Matching a transverse speed of sound within crystals of space group P1 that contain oxygen

Among 14 crystals of space group P1 that contain oxygen, one with a transverse speed of sound of 3.6 km/s (tolerance 0.1 km/s) is wanted. Candidates are calculated singly with MACE-MPA-0 in MACE.

Known values of volume per atom from earlier calculations are collected here for all candidates.

```json
[
  {"candidate": "SiGeSO3", "volume per atom (Å³)": 17.55},
  {"candidate": "Si2SnS3O3", "volume per atom (Å³)": 19.20},
  {"candidate": "TaSbO5", "volume per atom (Å³)": 14.23},
  {"candidate": "Li4GeSn3N4O4", "volume per atom (Å³)": 12.99},
  {"candidate": "MgZn2CdO4", "volume per atom (Å³)": 14.03},
  {"candidate": "NaLi7B4O10", "volume per atom (Å³)": 9.86},
  {"candidate": "TiGe3As4O2", "volume per atom (Å³)": 23.46},
  {"candidate": "Si2GeSn3O12", "volume per atom (Å³)": 16.14},
  {"candidate": "Si2AsP3O14", "volume per atom (Å³)": 10.15},
  {"candidate": "Na7LiB4O10", "volume per atom (Å³)": 11.68},
  {"candidate": "ScInSiSnO7", "volume per atom (Å³)": 13.48},
  {"candidate": "K8TiPbO8", "volume per atom (Å³)": 20.75},
  {"candidate": "Sc2TeSeO", "volume per atom (Å³)": 20.15},
  {"candidate": "HfSi2SnO8", "volume per atom (Å³)": 19.33}
]
```

The choice of candidate follows a trend seen in earlier results for crystals of space group P1 that contain oxygen: a larger volume per atom mostly comes with a lower transverse speed of sound.

First, MgZn2CdO4 is calculated, giving a transverse speed of sound of 2.3 km/s. Since the value is too low, we choose NaLi7B4O10, whose volume per atom is smaller at 9.86 Å³. The result is 3.5 km/s. With this result, the sought crystal is found and the search is complete.